We wish to identify which of 10 point defects in crystals that contain germanium comes within 0.20 eV of a maximum gap near the Fermi level of 3.13 eV. Each candidate is calculated separately in the unnamed code with r2SCAN.

We start from earlier calculations, which provide the distance to the site's neighbours of each candidate. The following table summarizes them.

```
candidate   crystal structure                      defect  mean distance to neighbours (Å)
Zn2GeSnAs4                I-4  Si-doped, cell of 40 atoms                             2.39
SiGe5N8                    Pm  Sb-doped, cell of 28 atoms                             2.04
ThGeO4               I4_1/amd  La-doped, cell of 36 atoms                             2.48
Ge3N4                    P31c   S-doped, cell of 28 atoms                             2.34
GeNi2O4                spinel  Li-doped, cell of 28 atoms                             2.07
GeTe                      R3m  Zn-doped, cell of 32 atoms                             3.22
Si2GeO6                    C2                      25% Ga                             1.82
MgGeN2                 Pna2_1  Ga-doped, cell of 32 atoms                             1.93
GeSn3O8                  C2/m  In-doped, cell of 48 atoms                             2.13
SiGe3                    C2/m   P-doped, cell of 48 atoms                             2.40
```

To choose among the candidates, we can draw on earlier results for point defects in crystals that contain germanium. In these, crystals with a larger distance to the site's neighbours mostly have a smaller maximum gap near the Fermi level.

A first calculation is made for In-doped GeSn3O8. The result is 1.83 eV.

Since the value is too low, the next candidate should have a smaller distance to the site's neighbours. We take Si2GeO6 with 25% Ga (1.82 Å) and find 4.81 eV.

The last two results define a straight line, which reaches the target at a distance to the site's neighbours of approximately 1.99 Å. The remaining candidate nearest to this is Sb-doped SiGe5N8, with 2.04 Å, and it gives 1.57 eV.

If we draw a straight line through the last two results, we expect the target near a distance to the site's neighbours of 1.93 Å. The closest remaining crystal is Ga-doped MgGeN2 (1.93 Å), which yields 3.12 eV.

With this result we have found the crystal we were looking for, and no further candidates need to be examined.